Setting the elastic constant C44 of PbTiO3 (P4mm) by biaxial strain in the (001) plane

The aim is to find the biaxial strain in the (001) plane at which PbTiO3 (P4mm) has an elastic constant C44 of 46 GPa to within 1 GPa, using PBEsol in Quantum ESPRESSO. Only -3, -2, -1 and 0 % can be used as settings for the runs.

The run at -1 % comes out at 52 GPa.
Too high, but a single run gives no direction, so we added a run at -2 %. It gives 48 GPa.
Since the last step did not go far enough, we went on to -3 %. It gives 45 GPa.
That falls within the tolerance, which ends the search after three runs.
By interpolation, the value 46 GPa itself lies at about -2.67 %.